The longitudinal speed of sound of crystals of three elements and the search for a target value

Among 12 crystals of three elements, the one with a longitudinal speed of sound of 7.1 km/s, within 0.1 km/s, is sought. The longitudinal speed of sound is calculated for one candidate at a time, with PBEsol in Quantum ESPRESSO 7.5. The candidates are listed below, with their known mean atomic mass.

```
candidate         structure  mean atomic mass (u)
Sr3SbCl3              Pm-3m                  70.1
GaIn3Sb4              P-43m                 112.7
ZnHgSe2                P3m1                 106.0
GaCd3N                Pm-3m                  84.2
NbRuSb         half-Heusler                 105.2
Sr3CaSe4              Pm-3m                  77.4
LiBeSb               P4/nmm                  45.9
VNiSi          half-Heusler                  45.9
Sc3AlN4                Imm2                  27.2
NaCaP                 P-62m                  31.3
LiGaSe2               I-42d                  58.7
RbZnF3     cubic perovskite                  41.6
```

It has been found for crystals of three elements that, where the mean atomic mass is higher, the longitudinal speed of sound is mostly lower. This guides the search.

The first candidate is GaIn3Sb4. Its longitudinal speed of sound comes out as 3.6 km/s.

The value is too low. The next candidate, VNiSi, has a lower mean atomic mass (45.9 u). For it, 7.1 km/s is obtained.

The target of 7.1 km/s is met by this crystal. The search stops here.